# Candidate search for a given effective hole mass among crystals that contain bromine

The question is which of 13 crystals that contain bromine reaches an effective hole mass of 0.7 mₑ within 0.1 mₑ. Calculations with r2SCAN+D3(BJ) in VASP 6.6.1 address one candidate at a time.

Earlier calculations give the following values of band gap for the candidates.

```
candidate          structure  band gap (eV)
LiAg3Br4               Pm-3m          1.377
K2SrH2Br2             P4/mmm          3.399
BiBr                    C2/m          0.857
BrF3                  Cmc2_1          2.660
TiPBr                   P3m1          1.388
Nb2SeS3Br4                Cm          1.423
AuBr                I4_1/amd          2.136
Be2BrCl3                  Cm          6.653
GeBr4                  P-43m          2.707
Be2Br3Cl                  Cm          6.136
SrCaBr4               P4/nmm          3.718
InBr3                   C2/m          3.050
CsPbBr3     cubic perovskite          1.958
```

The choice relies on earlier results for crystals that contain bromine: where the band gap is larger, the effective hole mass is mostly larger. First candidate: GeBr4. Its effective hole mass is 2.5 mₑ. Above target. BiBr, whose band gap is smaller at 0.857 eV, gives 0.5 mₑ. Linear estimate: target at band gap ≈ 1.042 eV. The closest remaining candidate, LiAg3Br4 at 1.377 eV, gives 0.6 mₑ. With a target of 0.7 mₑ, this crystal meets the criterion, and no further crystals are needed.